## Search over biaxial strain in the (100) plane for the mean nearest-neighbour distance of MgZn2O3 (I-4m2)

Goal: find the biaxial strain in the (100) plane at which the mean nearest-neighbour distance of MgZn2O3 (I-4m2) reaches 1.9737 Å, within 0.0010 Å. Calculations with PET-MAD-S 1.6 in UPET 0.3.1. Runs are possible only at -1, 0, +1 and +2 %.

The first calculation, at 0 %, returns 1.9699 Å. Current result: too low. Because stretching a crystal usually moves its atoms apart, +2 % is the setting to try next. The run gives 1.9834 Å. Straight-line estimate: +0.6 %. Next run at +1 %, the nearest available, returns 1.9767 Å. The search ends without a match. The target of 1.9737 Å falls between the results for 0 % and +1 %, two neighbouring settings, and both miss the tolerance. +1 % comes closest, with 1.9767 Å. Linear interpolation puts the target near +0.6 %.